### Screening crystals of space group P2/m for a target Young's modulus

Among 13 crystals of space group P2/m, we look for a Young's modulus of 237.62 GPa, to within 10.00 GPa, running PET-OMat-S in UPET for one candidate after another. From earlier calculations, each candidate has a known volume per atom:

| candidate | volume per atom (Å³) |
|---|---|
| AgAu3Sn4 | 23.958 |
| Au3PdSb | 20.122 |
| NaScZn4As4 | 20.117 |
| Zr7HfN8 | 12.076 |
| Hf3NbO8 | 12.623 |
| Sn4Te2SeS | 29.470 |
| Pb4Te2SeS | 31.877 |
| Ge4Te2SeS | 24.246 |
| TiNb7N8 | 10.895 |
| YScGaInN4 | 12.482 |
| Ta7W | 17.951 |
| TiTa2VB4 | 11.409 |
| CrMoAs4 | 18.347 |

Among crystals of space group P2/m, earlier results show that a larger volume per atom mostly goes with a lower Young's modulus, and the choice follows this.

1. First up: NaScZn4As4, with a Young's modulus of 85.94 GPa.
2. That is too low, so a crystal with a smaller volume per atom is next: TiNb7N8, whose volume per atom is 10.895 Å³. It gives 264.32 GPa.
3. From the last two results, a straight line points to a volume per atom near 12.275 Å³. Running Zr7HfN8, at 12.076 Å³, gives 328.88 GPa.
4. Contrary to the rule of thumb, Zr7HfN8 takes the result away from the target, showing that volume per atom is not the whole story. Searching continues. With the value too high, Ta7W is tried next for its larger volume per atom of 17.951 Å³. Result: 111.54 GPa.
5. Linear estimate: a volume per atom near 14.543 Å³. The closest remaining candidate is Hf3NbO8 at 12.623 Å³, which yields 234.43 GPa.

This crystal is the one sought, matching 237.62 GPa. The search ends after five runs.